Target: a bulk modulus of 82.4 GPa, within 4.0 GPa, among 9 crystals that contain scandium. Each candidate is calculated separately with PBEsol in GPAW.

We already have the formation energy for all candidates from earlier calculations:

```
candidate,structure,formation energy (eV/atom)
ScAs,rock salt,-1.419
ScAl,CsCl type,-0.472
Sc3PbB,Pm-3m,-0.566
YScN2,P4/mmm,-1.887
ScAlAs2,P4/mmm,-0.743
Sc2ZnPd,Heusler,-0.631
Sc2InN3,Immm,-1.290
Sc3In,Cu3Au type,-0.325
La2LuScO6,P-6m2,-3.505
```

Among crystals that contain scandium, a higher formation energy has mostly gone with a lower bulk modulus in earlier results, so the search uses that as a guide.

La2LuScO6 goes first and comes out at 143.9 GPa. Too high. Going to a higher formation energy, I picked YScN2 (−1.887 eV/atom), which gives 187.7 GPa. Against the rule of thumb, YScN2 moved away from the target. Formation energy is a guide, not the whole story. Since the value is too high, we picked Sc3In, which has a higher formation energy of −0.325 eV/atom. The result is 67.0 GPa. A straight line through the last two results puts the target at a formation energy of about −0.524 eV/atom. Among the remaining candidates, Sc3PbB comes nearest, at −0.566 eV/atom. It gives 85.5 GPa. That matches the target of 82.4 GPa, and the search is done after four runs.